For HfS2 (CdI2 type), which biaxial strain in the (0001) plane gives a volume per atom of 21.3 Å³, to within 0.1 Å³? Calculations with PBE+D3(BJ), run in VASP 6.6.1, will tell us. The set of available settings is limited to -3, -1.5, 0, +1.5 and +3 %.

The first run, at 0 %, gives 21.5 Å³. Our value is too high. It is known that stretching a crystal usually gives it more volume, so the search continues with -3 %. This gives 20.4 Å³. The results at -3 % and 0 % bracket the target. A run at -1.5 %, in between, gives 21.0 Å³. No available setting meets the target. The results for the neighbouring settings -1.5 % and 0 % bracket 21.3 Å³, yet both lie outside the tolerance. The best we can do is 0 %, which gives 21.5 Å³, and linear interpolation puts the target at roughly -0.6 %.